Target: an ionisation energy of 4.59 eV ± 0.10 eV. Candidates: 9 films with (010) faces. Method: RPBE, VASP 6.6.1, one candidate per run. The crystal structures had been relaxed beforehand with PBE. For each candidate, the band gap is already available from previous calculations, as follows.

| candidate | crystal structure | film | band gap (eV) |
|---|---|---|---|
| ZrHfO4(010) | Pc | 10.6 Å | 4.06 |
| AlGaInAs3(010) | Imm2 | 10.4 Å | 0.86 |
| Sc4AlInN6(010) | Cmmm | 20.2 Å | 0.46 |
| Si3Ge(010) | P2_1/m | 5.8 Å, H-capped | 2.14 |
| AlIn2AsP2(010) | Imm2 | 12.4 Å | 1.31 |
| Ge2BiSbTe5(010) | Cm | 12.3 Å | 0.71 |
| SiGe2C3(010) | Cm | 9.6 Å | 0.17 |
| TiO2(010) | Pnma | 7.5 Å | 3.27 |
| ZnCd2Se2S(010) | Cm | 8.4 Å | 1.70 |

For films with (010) faces, previous results show that the ionisation energy is mostly higher where the band gap is larger. The next candidate is chosen with this in mind. Candidate 1: ZnCd2Se2S(010). Result: 5.75 eV. This is too high, so a crystal with a smaller band gap is taken next: Sc4AlInN6(010), with 0.46 eV. It gives 3.64 eV. On a linear estimate the target corresponds to a band gap of about 1.02 eV. Among those left, AlGaInAs3(010) lies closest with 0.86 eV. Its result is 4.89 eV. The last two results, taken on a straight line, point to a band gap of about 0.76 eV. The next candidate is therefore Ge2BiSbTe5(010) (0.71 eV), giving 4.58 eV. The crystal sought has thus been found, and the search is complete.